The search covers 10 crystals of space group I-42m, looking for one with an effective electron mass of 0.17 mₑ, within 0.01 mₑ. Each candidate is calculated separately with HSE06 in VASP. Earlier calculations give the band gap of each candidate, as listed below.

```
candidate   band gap (eV)
Zn2GaCuS4            2.61
GaAgHg2Se4           0.58
Cu2HgSiS4            1.67
Mg2GaAuS4            2.54
GaInCu2S4            1.47
SrCaTi2O6            3.66
GaAgHg2Te4           0.55
GaAgHg2S4            1.22
LiAlCd2Te4           2.39
KMg2GaS4             3.83
```

The search is guided by earlier results for crystals of space group I-42m, in which a larger band gap usually came with a larger effective electron mass.

The first candidate is SrCaTi2O6, with an effective electron mass of 0.74 mₑ.

The result lies above the target. We move to a crystal with a smaller band gap, GaAgHg2Te4 (0.55 eV), and get 0.04 mₑ.

A straight line through the last two results puts the target at a band gap of about 1.13 eV. Of the crystals left, GaAgHg2S4 comes nearest, at 1.22 eV, and gives 0.12 mₑ.

If the last two results are joined by a straight line, the target falls at a band gap of roughly 1.64 eV. Of the remaining crystals, Cu2HgSiS4 (1.67 eV) is nearest, and it yields 0.21 mₑ.

A linear estimate from the last two results points to a band gap near 1.47 eV. The closest remaining candidate is GaInCu2S4, with 1.47 eV, and its result is 0.17 mₑ.

That is close enough to the target to end the search, after five runs, with this crystal.